**Picking a crystal from crystals of space group C2 by its formation energy**

Which of these 11 crystals of space group C2 has a formation energy of -1.66 eV/atom, within 0.09 eV/atom? I calculated the formation energy with PBEsol in VASP, one candidate at a time.

From earlier calculations I have the mean nearest-neighbour distance for every candidate:

```
candidate	mean nearest-neighbour distance (Å)
TaNb2CN2	2.221
Li2Ga2TeO3	1.953
Cd4P6ICl	2.415
GeC3O8	1.408
Al4N3F3	1.873
Sc2AlInSi4O14	1.709
AlGa3Ag4Se8	2.463
Ag5Sn	2.895
Al8Ga2Sb5AsP4	2.478
Ti2GaSeS2	2.468
Si3TeO8	1.649
```

The choice follows a trend seen earlier among crystals of space group C2, where a larger mean nearest-neighbour distance mostly goes with a higher formation energy.

The search starts at Ag5Sn, whose formation energy is -0.04 eV/atom.

Since the result is above the target, I picked TaNb2CN2, with a smaller mean nearest-neighbour distance of 2.221 Å. Its result is -1.02 eV/atom.

Drawing a straight line through the last two results points to a mean nearest-neighbour distance near 1.781 Å. I ran Sc2AlInSi4O14, with 1.709 Å, and got -2.95 eV/atom.

The linear estimate from the last two points gives a mean nearest-neighbour distance of about 2.051 Å. Of the remaining crystals, Li2Ga2TeO3 comes closest at 1.953 Å, with -1.60 eV/atom.

That is close enough to -1.66 eV/atom, so the search ends with this crystal.